Calculations with AM05 in Quantum ESPRESSO 7.5 are used, one candidate at a time, to find which of 8 crystals that contain sodium has an effective hole mass of 0.45 mₑ to within 0.07 mₑ. All calculations start from structures relaxed earlier with PBEsol.

Earlier calculations give the band gap of each candidate, as listed below.

| candidate | structure | band gap (eV) |
|---|---|---|
| NaBCl4 | Cmcm | 5.626 |
| NaLi5Bi2 | P3m1 | 0.484 |
| Na2CuBr3 | P-3m1 | 1.445 |
| NaBBr4 | Cmcm | 4.340 |
| NaLaO2 | R-3m | 4.015 |
| NaScO2 | R-3m | 4.054 |
| NaLiAs2Se4 | Cm | 0.543 |
| NaLi5As2 | P3m1 | 0.782 |

Earlier results for crystals that contain sodium show that those with a larger band gap mostly have a larger effective hole mass. This guides the choice among the candidates. A first calculation for NaBBr4 yields 2.21 mₑ. Next comes NaLi5Bi2, chosen for its smaller band gap of 0.484 eV because the last result was too high, and it yields 0.18 mₑ. The last two results, joined by a straight line, point to a band gap of about 0.997 eV. With 0.782 eV, NaLi5As2 comes closest of the remaining candidates. Its result is 0.44 mₑ. With this result inside the tolerance, the search among crystals ends after three runs.